We search 12 crystals of two elements for a longitudinal speed of sound of 4.199 km/s, within 0.100 km/s. Each candidate needs its own calculation. These use MACE-MPA-0 in MACE 0.3.16. The table below lists the mean nearest-neighbour distance of each candidate from earlier calculations.

\begin{tabular}{lr}
\hline
candidate & mean nearest-neighbour distance (Å) \\
\hline
LiPt (CsCl type) & 2.56 \\
SrCl2 (fluorite) & 3.04 \\
Al4Ni3 (Cm) & 2.45 \\
CoNi3 (Cmmm) & 2.49 \\
HfCu (CsCl type) & 2.80 \\
BN (zinc blende) & 1.57 \\
Al3Fe (Cu3Au type) & 2.70 \\
Fe3Pd (Immm) & 2.51 \\
PdS (P4\_2/m) & 2.36 \\
Hg3P2 (Ia-3) & 2.57 \\
MgAg (R-3m) & 2.92 \\
Ni7Ru (Fm-3m) & 2.52 \\
\hline
\end{tabular}

Among crystals of two elements, a larger mean nearest-neighbour distance mostly goes with a lower longitudinal speed of sound. This is known from earlier results. It guides the choice of candidates.

We start with CoNi3. The result is 6.347 km/s. We are above the target. Next is Al3Fe, with a larger mean nearest-neighbour distance of 2.70 Å. Its result is 6.983 km/s. Here the rule of thumb does not hold. The result for Al3Fe went the wrong way. The mean nearest-neighbour distance is not the only thing that counts. We try further candidates. We are above the target. Next is SrCl2, with a larger mean nearest-neighbour distance of 3.04 Å. Its result is 4.264 km/s. This crystal meets the tolerance. The search ends after three runs.